The question was at which biaxial strain in its plane the mean nearest-neighbour distance of GaSbTeSe2 (single layer) reaches 2.7419 Å, within 0.0008 Å. I answered it with PBEsol calculations in GPAW. The setup allows runs at -0.5, 0, +0.5 and +1 %, but not at any other setting.

Starting at 0 %, the calculation gave 2.7472 Å. With the current value too high, and given that stretching a crystal usually moves its atoms apart, the sensible next step was −0.5 %. It produced 2.7421 Å. That was close enough, so the search ended after two runs.